The aim is a volume per atom of 35.31 Å³ for BaSe (rock salt), within 0.03 Å³. The strain along [111] under uniaxial stress required is searched for with PBEsol in the unnamed code. No settings other than 0, +1.2, +2.4 and +3.6 % were considered in the runs.

A first run at 0 % gives 35.10 Å³. It is known that stretching a crystal usually gives it more volume. As the current value is too low, +1.2 % is run next and gives 35.25 Å³. The setting is moved on in the same direction to +3.6 %, as the last step was too short. The result is 35.54 Å³. The target lies between the results at +1.2 % and +3.6 %, so +2.4 %, which lies between them, is tried next. It gives 35.39 Å³. No setting meets the target. The neighbouring settings +1.2 % and +2.4 % give results on either side of 35.31 Å³, but neither lies within the tolerance. The closer of the two is +1.2 %, with 35.25 Å³. Linear interpolation between them reaches the target at about +1.7 %.